Solution: a crystal among crystals of space group C2/m with a set maximum zone-centre phonon frequency without LO shift

We search 11 crystals of space group C2/m for a maximum zone-centre phonon frequency without LO shift of 424.5 cm⁻¹, allowing 30.0 cm⁻¹. The candidates are calculated one after another with PBEsol, using Quantum ESPRESSO. Below, each candidate is listed with its mean atomic mass, which is known beforehand.

```
candidate	mean atomic mass (u)
BaSe3	93.56
YScAl2N4	30.48
K2BrCl	48.39
CoSi	43.51
AlInCu2O4	41.61
Ge3SnO8	38.72
ZnSiO3	28.29
KHgS	90.58
Bi4PClO4	96.63
LiGaSiO4	24.11
Sr2SiCN4	33.92
```

Earlier results for crystals of space group C2/m show that those with a higher mean atomic mass mostly have a lower maximum zone-centre phonon frequency without LO shift. This guides the choice. For the first candidate, KHgS, the calculation gives 218.7 cm⁻¹. To bring the value up, we pick a crystal whose mean atomic mass is lower: CoSi, at 43.51 u. The result is 437.2 cm⁻¹. This crystal meets the target of 424.5 cm⁻¹ within the tolerance, so it is the one we wanted.